Crystals that contain tin: a search by shear modulus

Among 17 crystals that contain tin, we want one whose shear modulus comes to 36.1 GPa, within 3.0 GPa. The calculations use PET-MAD-S 1.6 in UPET, one candidate at a time. The table below lists the volume per atom for each candidate, taken from earlier calculations.

\begin{tabular}{lr}
\hline
candidate & volume per atom (Å³) \\
\hline
SiSnC (P3m1) & 17.3 \\
Zr3Sn3N8 (Imm2) & 13.4 \\
Si5SnN8 (Pm) & 11.3 \\
AuHgSn8 (C222) & 26.4 \\
In2Ag7Au2Sn (Amm2) & 19.1 \\
Ge3Sn5Pb2 (Cm) & 32.8 \\
ZnSnN2 (R3m) & 13.6 \\
Ge9Sn (R3m) & 24.2 \\
SiSn3 (P-4m2) & 31.2 \\
Al5GeSn2 (P3m1) & 22.4 \\
Ag2PdSn (Pmn2\_1) & 17.7 \\
SiGe6Sn4C (Cm) & 24.0 \\
Cu2AgAu3Sn2 (Pm) & 18.1 \\
CuAuSn2 (P-3m1) & 20.7 \\
Si5Ge2Sn2C (Imm2) & 20.9 \\
Ag2SiSn (Pmn2\_1) & 19.9 \\
KSnPBr2 (P-6m2) & 31.8 \\
\hline
\end{tabular}

We can use a trend seen in earlier results for crystals that contain tin. Those with a larger volume per atom mostly have a lower shear modulus, which tells us where to look. For Ge3Sn5Pb2, the first one we try, the shear modulus is 19.7 GPa. Too low. So we look for a smaller volume per atom and choose SiSn3, at 31.2 Å³. Its result is 22.9 GPa. A straight line through the last two results puts the target at a volume per atom of about 24.6 Å³. Of the crystals left, Ge9Sn comes nearest, with 24.2 Å³, and it gives 32.4 GPa. With a straight line through the last two results, the target should be at a volume per atom of about 21.5 Å³. Nearest to that among the rest is Si5Ge2Sn2C, at 20.9 Å³, which gives 45.9 GPa. A linear estimate based on the last two results points to a volume per atom of about 23.3 Å³. We pick SiGe6Sn4C, whose volume per atom of 24.0 Å³ is nearest among the remaining crystals, and get 37.3 GPa. This crystal matches the target of 36.1 GPa, so we are done after five runs.